Effect of thickness of a film with (100) faces on the mean nearest-neighbour distance of CoCu (C2/m)

The target is a mean nearest-neighbour distance of 2.4970 Å for CoCu (C2/m), within 0.0007 Å. To find the thickness of a film with (100) faces that gives it, runs with EAM in LAMMPS were made. At present, runs can be set up at 4, 8.1, 12.1 and 16.2 Å only.

The search begins at 4 Å, which gives 2.4852 Å. Because the opening run already used the outermost setting and came out too low, the search could move in one direction only. The next run used 12.1 Å, with the result 2.4965 Å. With this, the search is complete after two runs.